### Target density search in crystals that contain strontium

This search goes through 9 crystals that contain strontium, calculating the density of each in turn with PBE in the unnamed plane-wave code, until one reaches 2.996 g/cm³ within 0.100 g/cm³. The table below lists the mean atomic mass of each candidate, which is already known.

```
candidate          mean atomic mass (u)
Na2Sr (I4/mmm)                    44.53
Sr4Ta2O (P4/nmm)                 104.05
SrCdCl4 (P4/mmm)                  56.97
SrCl2 (I-4m2)                     52.84
SrHfSn3 (R-3m)                   124.45
SrFeO4 (P6/mmm)                   34.58
SrAl4Bi2 (I4/mmm)                 87.64
Sr3Ti2O3 (P6/mmm)                 50.82
SrAl2O2 (P4/mmm)                  34.72
```

Earlier results for crystals that contain strontium show that those with a higher mean atomic mass mostly have a higher density. This guides the choice.

1. A first calculation, for Sr4Ta2O, returns 5.764 g/cm³.
2. Above target, so the search moves to a lower mean atomic mass: Sr3Ti2O3 at 50.82 u gives 3.093 g/cm³.

The search ends here, after two runs: this crystal meets the target, 2.996 g/cm³.